Screening sheets that contain selenium by electron affinity

Question: which of 14 sheets that contain selenium has an electron affinity of 4.0 eV, within 0.1 eV? The electron affinity is calculated with r2SCAN+D4 in VASP, one candidate at a time. Before these calculations, each structure was relaxed with PBE+D3(BJ). From earlier calculations, the candidates have the following band gaps:

| candidate | form | band gap (eV) |
|---|---|---|
| As2Se3 | 2 layers | 0.9 |
| Bi2Sb4Te6Se3 | 2 layers | 0.6 |
| InBiTeSe2 | single layer | 0.7 |
| Bi4Se5S | 2 layers | 0.7 |
| Bi2Sb4Te3Se6 | single layer | 1.0 |
| Al2SeS | parallel, Se over S | 2.1 |
| Bi2Se3 | single layer | 1.3 |
| MgIn2Se4 | 2 layers | 1.0 |
| BiSb3Te4Se2 | single layer | 0.9 |
| BiSb3Te3Se3 | single layer | 0.5 |
| InSe | single layer | 2.1 |
| Bi4Te5Se | 2 layers | 0.7 |
| GaSe | single layer | 2.5 |
| In3TeSeS | 2 layers | 1.4 |

Earlier results for sheets that contain selenium show that those with a larger band gap mostly have a smaller electron affinity. This guides the choice.

Starting with Bi2Se3, the calculation gives 4.9 eV. The value exceeds the target, so the choice moves to a larger band gap. GaSe (2.5 eV) gives 3.6 eV. The result is below the target. A smaller band gap is needed, so Al2SeS (2.1 eV) comes next and gives 4.0 eV. This crystal meets the target 4.0 eV, and the search ends.